### On the thickness of a film with (110) faces at which AlIr (CsCl type) attains a set mean nearest-neighbour distance

The thickness of a film with (110) faces is to be found at which AlIr (CsCl type) has a mean nearest-neighbour distance of 2.575 Å, within 0.002 Å. Calculations are done with PET-OMat-S in UPET. Runs can be performed at the following settings only: 4.2, 6.3, 8.5 and 10.6 Å.

At 8.5 Å, the first result is 2.564 Å. The value is too low, and the direction to go is not yet clear. A second run at 4.2 Å gives 2.593 Å.

The target lies between the results at 4.2 Å and 8.5 Å. Next, 6.3 Å is run, between the two, giving 2.574 Å. This is within the tolerance of the target, and the search ends.